# Films that contain oxygen and the search for a wanted electron affinity

Using r2SCAN in VASP, we calculate the electron affinity of 13 films that contain oxygen one after the other until one reaches 4.609 eV within 0.100 eV. The crystal structures used here come from an earlier relaxation with PBE. For each candidate, the band gap is already known from previous calculations. The table collects these values.

```
candidate         crystal structure    film  band gap (eV)
AlGaO3(0001)                    R-3  17.9 Å            4.2
CdPdO2(110)                    Pmna   7.0 Å            0.6
HfO2(101)                  P4_2/nmc  11.9 Å            4.6
HfSiO4(110)                   F-43m   8.7 Å            1.0
MgHf2O5(010)                   Cmcm  10.4 Å            4.1
MgZn2HgO4(11-20)               P3m1   6.7 Å            1.3
SiO2(100)                    rutile   6.3 Å            5.3
Y2O3(0001)                    P-3m1  17.7 Å            4.8
Ba2YTaO6(110)                 Fm-3m   9.0 Å            2.7
Al2O3(110)                     C2/m   5.7 Å            4.6
Al4GeO8(001)                   C2/m   7.6 Å            2.2
LaLuO3(11-20)                  P3m1   7.5 Å            3.4
Na2HgO2(110)                 I4/mmm   9.8 Å            2.2
```

The choice of the next candidate follows a trend seen in earlier results for films that contain oxygen: a larger band gap mostly comes with a smaller electron affinity.

For MgHf2O5(010), our first candidate, the calculation yields 3.354 eV. Too low a value calls for a smaller band gap. With 2.7 eV, Ba2YTaO6(110) fits, and its calculation yields 2.780 eV. Here Ba2YTaO6(110) departs from the expected trend and moves away from the target, so more than the band gap matters. The search continues. Since the result falls short of the target, the next candidate has a smaller band gap. We take CdPdO2(110) (0.6 eV) and find 4.733 eV. The last two results, joined by a straight line, point to a band gap of about 0.7 eV. Of the candidates left, HfSiO4(110) (1.0 eV) comes closest, and its calculation returns 4.991 eV. Contrary to the rule of thumb, HfSiO4(110) takes us further from the target. The band gap alone does not decide the outcome, and the search goes on. We are above the target and move to MgZn2HgO4(11-20), whose band gap of 1.3 eV is larger. This gives 4.667 eV. With this crystal the search reaches its goal. It takes five runs in all.